Which of 14 selenium-doped crystals has a change in volume per atom of 0.761 %, within 0.100 %? To find out, the change in volume per atom is calculated with r2SCAN+D3(BJ) in the unnamed code, one candidate at a time. Earlier calculations supply one number per candidate, the distance to the site's neighbours:

| candidate | crystal structure | defect | mean distance to neighbours (Å) |
|---|---|---|---|
| Ga6PN5 | Cm | Se-doped, cell of 24 atoms | 2.3990 |
| ZrI2Cl2 | P2/c | Se-doped, cell of 30 atoms | 2.6730 |
| SbI3Cl8 | P-1 | Se-doped, cell of 36 atoms | 2.4453 |
| AgBC4N4 | P-43m | Se-doped, cell of 40 atoms | 1.6869 |
| BiI | C2/m | Se-doped, cell of 24 atoms | 2.7358 |
| TiPdMoS6 | Cm | Se-doped, cell of 27 atoms | 2.6258 |
| Sb2S3 | Pnma | Se-doped, cell of 40 atoms | 2.6631 |
| WS2 | P6_3/mmc | Se-doped, cell of 24 atoms | 2.5223 |
| AlIn3BiAs3 | Amm2 | Se-doped, cell of 32 atoms | 2.6872 |
| AlGaPN | R3m | Se-doped, cell of 28 atoms | 2.4037 |
| BeCl2 | Ibam | Se-doped, cell of 30 atoms | 2.2063 |
| GaP | zinc blende | Se-doped, cell of 32 atoms | 2.5887 |
| In3Te4 | R-3m | Se-doped, cell of 28 atoms | 2.6975 |
| CaCl2 | R-3m | Se-doped, cell of 48 atoms | 3.0250 |

Earlier results for selenium-doped crystals show that those with a larger distance to the site's neighbours mostly have a smaller change in volume per atom. This guides the choice of the next candidate.

We begin with Se-doped GaP. Its change in volume per atom comes out as 1.766 %. Since the result is too high, the search turns to Se-doped BiI, whose distance to the site's neighbours is larger at 2.7358 Å. Its result is -2.447 %. A straight line through the last two results puts the target at a distance to the site's neighbours of about 2.6238 Å. Of the crystals left, Se-doped TiPdMoS6 comes nearest, at 2.6258 Å, and gives 0.787 %. This time the value, 0.787 % for Se-doped TiPdMoS6, lies within tolerance, so the search stops after three runs.